Finding the biaxial strain in the (001) plane that gives Nb2AlCu (Pmmm) the wanted volume per atom

The question is at which biaxial strain in the (001) plane the volume per atom of Nb2AlCu (Pmmm) reaches 15.66 Å³, within 0.01 Å³. I answered it with r2SCAN calculations in VASP. I can only run it at -0.5, 0, +0.5 and +1 %.

Starting at 0 %, I got 15.74 Å³.

Right now the value is too high. Since stretching a crystal usually gives it more volume, I moved to -0.5 %. The value there is 15.66 Å³.

That is close enough to the target of 15.66 Å³, and I stopped there.